This section seeks the isotropic strain at which SrTiO3 (cubic perovskite) attains a shortest interatomic distance of 1.963 Å, to within 0.003 Å, using LDA as implemented in the unnamed plane-wave code. Calculations are available only at 0, +0.6, +1.2, +1.8, +2.4 and +3 %, so the answer can be given only in terms of these settings.

A first calculation at 0 % gives a value of 1.927 Å. The value obtained so far is too low, and since stretching the lattice lengthens the bonds, the next run was placed at +0.6 %, which gave 1.939 Å. A linear estimate from the two latest runs gives about +1.80 % for the target, and the nearest available setting, +1.8 %, produces 1.962 Å. With this value inside the tolerance, the search is complete, having taken three runs in total.